Search among crystals of two elements for a target transverse speed of sound

Among 9 crystals of two elements, we looked for a transverse speed of sound of 3.8 km/s to within 0.1 km/s, calculating one candidate at a time with HSE06 in the unnamed plane-wave code. Values of mean nearest-neighbour distance for all candidates were available from earlier calculations:

| candidate | structure | mean nearest-neighbour distance (Å) |
|---|---|---|
| La2Se3 | P-3m1 | 3.00 |
| Ti3N | P6_322 | 2.06 |
| Ta3Ir | Pm-3n | 2.64 |
| BiSb7 | R3m | 2.91 |
| ZnSe | R3m | 2.47 |
| Ti2In | P6_3/mmc | 2.76 |
| Au3N | ReO3 type | 2.14 |
| WB | I4_1/amd | 2.10 |
| Pt3Re | I4/mmm | 2.73 |

Earlier results had shown that, for crystals of two elements, the mean nearest-neighbour distance and transverse speed of sound mostly move in opposite directions, a larger mean nearest-neighbour distance going with a lower transverse speed of sound. This informed the choice. We started with La2Se3, which gave 1.7 km/s. The value was below the target. We moved to a smaller mean nearest-neighbour distance and took Au3N (2.14 Å), which gave 1.5 km/s. For Au3N, the value moved away from the target, which showed that the mean nearest-neighbour distance was not the only factor. We carried on with the search. Since the result was too low, we chose Ti3N, with a smaller mean nearest-neighbour distance (2.06 Å). Its result was 4.2 km/s. The last two results, on a straight line, pointed to a mean nearest-neighbour distance of about 2.07 Å. Among those left, WB (2.10 Å) was nearest. Its result was 3.8 km/s. That matched the target of 3.8 km/s, and no further crystals were checked.